Task: among 11 crystals of space group R3m, find one with an elastic constant C44 of 97.6 GPa (tolerance 7.0 GPa). Method: PET-OMAD-S, in UPET, one candidate per run.

The formation energy of each candidate is known from earlier calculations:

```json
[
  {"candidate": "CdSnSb2", "formation energy (eV/atom)": 0.04},
  {"candidate": "CaTiPN", "formation energy (eV/atom)": -1.23},
  {"candidate": "Ti5V2C2N5", "formation energy (eV/atom)": -1.50},
  {"candidate": "Hf3VC2N2", "formation energy (eV/atom)": -1.31},
  {"candidate": "Ti3VC2N2", "formation energy (eV/atom)": -1.33},
  {"candidate": "Zn5Te3Se2", "formation energy (eV/atom)": -0.49},
  {"candidate": "NbGaGeC", "formation energy (eV/atom)": 0.28},
  {"candidate": "Mg4Si3SnN8", "formation energy (eV/atom)": -0.78},
  {"candidate": "ZnSiBiAs", "formation energy (eV/atom)": 0.06},
  {"candidate": "Mg2Cd6Se5S3", "formation energy (eV/atom)": -0.70},
  {"candidate": "Zr3VC2N2", "formation energy (eV/atom)": -1.27}
]
```

The choice is guided by earlier results for crystals of space group R3m, in which those with a higher formation energy mostly have a lower elastic constant C44.

For ZnSiBiAs, the first candidate, the elastic constant C44 is 15.5 GPa. Too low, so a crystal with a lower formation energy is next: Mg2Cd6Se5S3, with formation energy -0.70 eV/atom. It gives 37.5 GPa. Below the target, so the choice moves to a lower formation energy. CaTiPN (-1.23 eV/atom) gives 99.4 GPa. This crystal is the one sought, and the search ends.